At what pressure would the Fermi velocity of CoSi2 (fluorite) reach 7.554 ×10⁵ m/s, within 0.010 ×10⁵ m/s? Calculations with PBEsol in Elk 10.4.9 were used to find out. Only a fixed set of settings was available for the simulations: 0, 2, 4 and 8 GPa.

The first run, at 0 GPa, gave 7.520 ×10⁵ m/s. Since the first run, at one end of the settings, had landed too low, the remaining candidates all lay on one side of it. The calculation at 2 GPa followed and returned 7.579 ×10⁵ m/s. The target of 7.554 ×10⁵ m/s lay between the results for 0 GPa and 2 GPa, two neighbouring settings, but neither came within the tolerance. The closer of the two was 2 GPa, at 7.579 ×10⁵ m/s. A straight line between the two results reached the target at about 1.2 GPa.